Runs with r2SCAN in the unnamed code are used to find the biaxial strain in the (001) plane that brings the density of ScN (rock salt) to 4.452 g/cm³, within 0.010 g/cm³. The choice is limited to -3.6, -2.4, -1.2 and 0 %, since runs are possible only there.

At 0 %, the first run gives 4.303 g/cm³. The value so far is too low. Since stretching a crystal usually lowers its density, the next setting is -1.2 %, which gives 4.380 g/cm³. The last two runs, joined by a straight line, point to about -2.3 %. At -2.4 %, the nearest available setting, the value is 4.457 g/cm³. That is close enough to 4.452 g/cm³. The search needed three runs in all.